## Candidate films with (001) faces for a prescribed surface energy

Out of 13 films with (001) faces, one is sought whose surface energy equals 1.347 J/m² within 0.090 J/m². The surface energy is computed candidate by candidate with PBE in GPAW.

For each candidate, earlier calculations provide the mean nearest-neighbour distance. They are summarised below.

| candidate | crystal structure | film | mean nearest-neighbour distance (Å) |
|---|---|---|---|
| PdSi(001) | P2_13 | 9.8 Å | 2.4960 |
| Te(001) | Pm-3m | 6.4 Å | 3.1555 |
| Ta(001) | bcc | 10.0 Å | 2.7974 |
| ZrN(001) | rock salt | 6.9 Å | 2.2271 |
| CoWP(001) | Pnma | 13.5 Å | 2.2626 |
| CsI3(001) | Pnma | 15.7 Å | 3.1958 |
| SrSi2(001) | P4_332 | 4.9 Å | 2.6269 |
| VPt2(001) | Immm | 4.2 Å | 2.7376 |
| NiB(001) | Cmcm | 4.5 Å | 1.9324 |
| InTe(001) | rock salt | 9.4 Å | 3.1115 |
| ReTeS(001) | F-43m | 5.1 Å | 2.4652 |
| TaNb2C3(001) | Immm | 9.5 Å | 2.1711 |
| Ni3Sn4(001) | C2/m | 10.2 Å | 2.5671 |

Earlier work on films with (001) faces links the mean nearest-neighbour distance to the surface energy inversely. Where the mean nearest-neighbour distance is larger, the surface energy mostly falls. This guides the selection. The calculation begins with PdSi(001) and yields 0.583 J/m². The result is below the target. Moving to a smaller mean nearest-neighbour distance leads to ZrN(001), whose mean nearest-neighbour distance is 2.2271 Å. The calculation gives 1.386 J/m². This is the crystal that was looked for. No further candidate needs to be examined.